Calculations with PET-OMAD-S in UPET 0.3.1 were used to find the strain along the line at right angles to a shortest lattice vector under uniaxial stress that brings the mean nearest-neighbour distance of WMoSeS3 (single layer) to 2.4161 Å within 0.0007 Å. The computed settings are restricted to -1.6, -0.8, 0, +0.8 and +1.6 %.

The initial calculation at −0.8 % yields 2.4069 Å.
Because stretching a crystal usually moves its atoms apart and the present value is too low, setting 0 % was taken next. It gave 2.4108 Å.
Drawing a straight line through the last two points places the target at about +1.09 %. The run at +0.8 %, the nearest available setting, gives 2.4137 Å.
The last two results, connected by a straight line, meet the target at about +1.46 %. At +1.6 %, the closest available setting, the result is 2.4159 Å.
The result agrees with the target of 2.4161 Å within the tolerance, so no further runs were made.

All runs are summarized in the table below, in the sequence in which they were carried out.

```
strain (%)	mean nearest-neighbour distance (Å)
-0.8	2.4069
0	2.4108
0.8	2.4137
1.6	2.4159
```